# Biaxial strain in the (001) plane needed for a chosen volume per atom in Si7Ge5 (Cm)

We look for the biaxial strain in the (001) plane at which Si7Ge5 (Cm) has a volume per atom of 20.79 Å³, within 0.03 Å³. The runs use Tersoff in LAMMPS. Calculations exist for -1, -0.5, 0, +0.5 and +1 % and for no other settings.

We start at 0 %. The result is 21.06 Å³. Because stretching a crystal usually gives it more volume, a result that is too high calls for a move toward -1 %. That run gives 20.81 Å³. This lies within the tolerance of the target. The search took two runs.